At which biaxial strain in the (001) plane does the density of SrS (rock salt) reach 3.507 g/cm³, within 0.008 g/cm³? We answer this with SevenNet-0 calculations in SevenNet. Only a fixed set of settings can be used. These are -1.5, -0.75, 0, +0.75 and +1.5 %.

We start at 0 %. The result is 3.564 g/cm³. The last run gives a value that is too high. The next setting follows from the fact that stretching a crystal usually lowers its density. It is +1.5 %, and it gives 3.484 g/cm³. We draw a straight line through the last two results. It meets the target near +1.07 %. We run at +0.75 %, the closest setting, and get 3.524 g/cm³. No setting meets the target. The target of 3.507 g/cm³ lies between the results for +0.75 % and +1.5 %, which are neighbours. Neither result is within the tolerance. The closest is +0.75 %, with 3.524 g/cm³. A straight line between the two results reaches 3.507 g/cm³ at about +1.07 %.